# A crystal with a chosen maximum zone-centre phonon frequency without LO shift among crystals that contain platinum

Among 11 crystals that contain platinum, we search for a maximum zone-centre phonon frequency without LO shift of 266.94 cm⁻¹, with a tolerance of 10.00 cm⁻¹. The maximum zone-centre phonon frequency without LO shift is calculated for one candidate after another, with PET-OMat-S in UPET. Below is the mean nearest-neighbour distance of each candidate. These numbers are from earlier calculations.

| candidate | structure | mean nearest-neighbour distance (Å) |
|---|---|---|
| Al4Ni3Cu2Pt | P3m1 | 2.41 |
| VPt2Si3 | Pmc2_1 | 2.45 |
| CaPtB2O6 | R-3 | 1.55 |
| MnCuAuPt | Pmm2 | 2.70 |
| Ni2PtIrSi4 | Pm | 2.34 |
| FeNi3PtRu3 | P-4m2 | 2.56 |
| La2Pt3Ru3B4 | P6/mmm | 2.33 |
| HgPt10Si2Pb | Pmmm | 2.57 |
| PtRu3Si3Ge | Pm | 2.45 |
| Al3CuPtRh3 | P4mm | 2.58 |
| CoPtSiGe | Pmm2 | 2.39 |

I used a trend from earlier results for crystals that contain platinum. In these, a larger mean nearest-neighbour distance mostly comes with a lower maximum zone-centre phonon frequency without LO shift. For PtRu3Si3Ge, the first candidate, we get 406.48 cm⁻¹. That value is too high. We move to a larger mean nearest-neighbour distance and take Al3CuPtRh3, whose mean nearest-neighbour distance is 2.58 Å. The result is 372.17 cm⁻¹. The result is above the target. The next candidate should have a larger mean nearest-neighbour distance. We choose MnCuAuPt, at 2.70 Å. It gives 208.98 cm⁻¹. The search ends here without a match. From the results so far and the search rule, the wanted crystal should have a mean nearest-neighbour distance between 2.58 Å and 2.70 Å. None of the untried candidates has a mean nearest-neighbour distance in this range. The closest result was that of MnCuAuPt, with 208.98 cm⁻¹.